### Finding the biaxial strain in the (110) plane that gives Ba2SnO4 (I4/mmm) a target volume per atom

At what biaxial strain in the (110) plane does the volume per atom of Ba2SnO4 (I4/mmm) reach 15.6 Å³, within 0.1 Å³? We answer this with PBEsol calculations in VASP. Calculations can only be run at the following settings: -3, -1.5, 0, +1.5 and +3 %.

The first run, at 0 %, gives 16.2 Å³.

Stretching a crystal usually gives it more volume, as is well established. With the value too high, the search moves to -3 % and obtains 15.6 Å³.

That meets the tolerance, and the search finishes after two runs.